Finding a crystal with a chosen shear modulus among crystals of space group Cm

Our task is to find, among 13 crystals of space group Cm, a crystal with a shear modulus of 47 GPa, within 2 GPa. Each candidate gets its own PBEsol calculation in the unnamed plane-wave code. Earlier calculations tell us the volume per atom of all the candidates. Let us write them down.

```
candidate,volume per atom (Å³)
AlGaInP3,21.883
MgCdSeS,25.319
LuAl2GaO6,10.834
Si2Sn,24.320
Si8SnC3,15.495
Al3GaIn2P6,21.915
Si2Ge,20.854
Sc2Ge2Te4Se,26.915
TaW2CN2,10.310
Si7Ge4Pb,22.177
Zn3In3AsP2Te3,27.085
Ga3In3SbAs5,26.357
AlIn2SbAs2,28.186
```

We lean on a trend from earlier results. In crystals of space group Cm, the ones with a larger volume per atom mostly show a lower shear modulus, and that tells us where to look.

We begin with Ga3In3SbAs5 and get 30 GPa. The result is below the target, so we go for a smaller volume per atom. With Si2Sn, at 24.320 Å³, we get 43 GPa. A straight line through the last two results aims at a volume per atom near 23.693 Å³. So we run Si7Ge4Pb, whose volume per atom of 22.177 Å³ is the closest left, and get 46 GPa. This crystal meets 47 GPa, and we need to look no further.